Among 16 crystals that contain gallium, we seek one whose band gap is 4.9 eV within 0.1 eV, calculating candidates one by one with r2SCAN+D3(BJ)-ATM in the unnamed code. Previous calculations provide the volume per atom for all of the candidates. These values are given below.

\begin{tabular}{lrr}
\hline
candidate & structure & volume per atom (Å³) \\
\hline
Ga4Te2SeS & Cm & 27.0 \\
GaAuF4 & Cmmm & 14.7 \\
Ga2InP3 & P6\_3mc & 21.8 \\
GaCuTe2 & I-42d & 27.0 \\
GaIn3O6 & R3 & 11.8 \\
Ga2Tl2Se3S & P3m1 & 27.0 \\
GaP & wurtzite & 20.0 \\
ThGaSi & I-4m2 & 21.2 \\
Al2GaIn2Sb5 & R3m & 31.2 \\
LiGaO2 & R-3m & 8.7 \\
Al4GaSbAs4 & R3m & 23.8 \\
Ga4Te3S & Cm & 28.5 \\
Ga2SbAs & P3m1 & 25.5 \\
GaIn3As3P & Amm2 & 26.0 \\
AlGa4InN6 & Cm & 11.8 \\
GaInSbP & R3m & 27.0 \\
\hline
\end{tabular}

In earlier results for crystals that contain gallium, the volumes per atom and band gaps have mostly moved in opposite directions, a larger volume per atom usually meaning a smaller band gap. The selection follows this pattern.

For GaIn3O6, the first crystal calculated, the band gap is 2.1 eV. This is too low, so a crystal with a smaller volume per atom is taken next: LiGaO2, whose volume per atom is 8.7 Å³. It gives 4.9 eV. This is the crystal that was sought, and the search ends after two runs.